The question is which of 12 crystals with the cubic perovskite structure that contain oxygen has a transverse speed of sound of 3.096 km/s, within 0.100 km/s. The transverse speed of sound is calculated for one candidate at a time with PBEsol in VASP. For all candidates, the mean atomic mass is available beforehand, as listed below.

| candidate | mean atomic mass (u) |
|---|---|
| SrWO3 | 63.89 |
| ScAlO3 | 23.99 |
| CaTaO3 | 53.80 |
| SrCrO3 | 37.52 |
| MoPbO3 | 70.23 |
| LaAlO3 | 42.78 |
| HfGeO3 | 59.82 |
| YAlO3 | 32.78 |
| TlBiO3 | 92.27 |
| YCuO3 | 40.09 |
| SrPbO3 | 68.56 |
| AlInO3 | 37.96 |

Earlier results for crystals with the cubic perovskite structure that contain oxygen show that those with a higher mean atomic mass mostly have a lower transverse speed of sound. This guides the choice of candidates. For ScAlO3, the first candidate, the result is 5.737 km/s. Because the result lies above the target, the choice falls on a crystal with a higher mean atomic mass, namely MoPbO3 (70.23 u). The calculated value is 2.454 km/s. From the last two results, a straight line gives a mean atomic mass of about 61.19 u as the estimate for the target. The candidate closest to it among those remaining is HfGeO3 (59.82 u), for which the calculation gives 3.275 km/s. On a linear estimate from the last two results, the target corresponds to a mean atomic mass of about 62.09 u. The nearest remaining candidate is SrWO3, with 63.89 u. It gives 3.077 km/s. With this result inside the tolerance, the search identifies this crystal as the one sought.